At which biaxial strain in the (0001) plane does the density of W5MoN6 (P-6m2) come to 14.598 g/cm³, within 0.010 g/cm³? This is answered with calculations in CP2K, using PBE. Calculations are available only at 0, +0.5, +1 and +1.5 %.

The first run is at 0 %. It gives 14.801 g/cm³. At this point the value is too high. The relevant fact is that stretching a crystal usually lowers its density. This points to +0.5 % as the next setting. The run gives 14.704 g/cm³. The last two runs define a straight line. That line meets the target at about +1.05 %. The next run is at the nearest available setting, +1 %, and gives 14.605 g/cm³. The result lies within the tolerance. The search took three runs in total.